The search covers 14 crystals that contain iron. Target: a degree of spin polarisation near the Fermi level of 77.43 %, within 1.00 %. Each run is one RPBE calculation in GPAW 26.7.0 for one candidate. The atomic positions and cells were first relaxed with PBEsol. The table below gives the mean atomic mass of all candidates. These values are known beforehand.

| candidate | structure | mean atomic mass (u) |
|---|---|---|
| FeB | Pnma | 33.33 |
| FeBiS3 | R3m | 72.20 |
| FeCu | P4/mmm | 59.70 |
| LiFeAgTe2 | C2/m | 85.17 |
| TiFeSb2O6 | Pmm2 | 44.32 |
| FeBiSe3 | R3m | 100.35 |
| Fe2Co3Pt3 | R-3m | 109.22 |
| FeGe | P6/mmm | 64.24 |
| Fe2CoPd3 | Amm2 | 81.65 |
| HfFe2PbO6 | R32 | 59.34 |
| CrFeTe2 | P-3m1 | 90.76 |
| Fe2Co3Ni3 | R-3m | 58.07 |
| LaFeO3 | cubic perovskite | 48.55 |
| La2AlFeO6 | Fm-3m | 45.66 |

For crystals that contain iron, a higher mean atomic mass mostly means a lower degree of spin polarisation near the Fermi level. We use this to choose the next candidate.

First candidate: TiFeSb2O6. Result: 84.25 %.

Too high. We move to a higher mean atomic mass and pick Fe2Co3Ni3, whose mean atomic mass is 58.07 u. This gives 77.04 %.

So this is the crystal we were looking for.